Target: a lattice parameter a of 2.8490 Å for NbMoN2 (P-3m1), with a tolerance of 0.0020 Å. The setting to vary is the pressure, and the calculations use WC in SIESTA 5.4.2. Only the settings 0, 5, 10 and 15 GPa are available, so the search is limited to these values.

Run one is at 5 GPa. It gives 2.8636 Å. The current value is too high. From physics, pressure usually shortens the lattice parameters. That points us to 10 GPa, and the run gives 2.8487 Å. That result is close enough to the target of 2.8490 Å, and we stop after two runs. The runs, interpolated, would give exactly 2.8490 Å at about 9.90 GPa.